Among 11 crystals of the Cu3Au type, I want one whose longitudinal speed of sound is 4.23 km/s, within 0.10 km/s. I run PBEsol in VASP 6.6.1, one candidate after another. Each candidate's mean nearest-neighbour distance, taken from earlier calculations, is shown below.

| candidate | mean nearest-neighbour distance (Å) |
|---|---|
| ZrIr3 | 2.78 |
| Cu3Pt | 2.59 |
| InAu3 | 2.94 |
| LaPd3 | 2.93 |
| AlAu3 | 2.86 |
| Mg3Bi | 3.23 |
| Ni3Cu | 2.46 |
| LuTl3 | 3.28 |
| NiAg3 | 2.77 |
| ZnNi3 | 2.49 |
| GaAu3 | 2.87 |

Earlier results for crystals of the Cu3Au type show that those with a larger mean nearest-neighbour distance mostly have a lower longitudinal speed of sound. I use this to choose candidates.

Starting with Mg3Bi: 3.59 km/s. Below target. The next choice is InAu3, with a smaller mean nearest-neighbour distance of 2.94 Å, giving 3.19 km/s. Against expectation, InAu3 ends up further from the target. Other things besides the mean nearest-neighbour distance matter. I carry on. Since the result is too low, the next candidate should have a smaller mean nearest-neighbour distance. We take NiAg3 (2.77 Å) and get 4.21 km/s. This crystal meets the target. Done after three runs.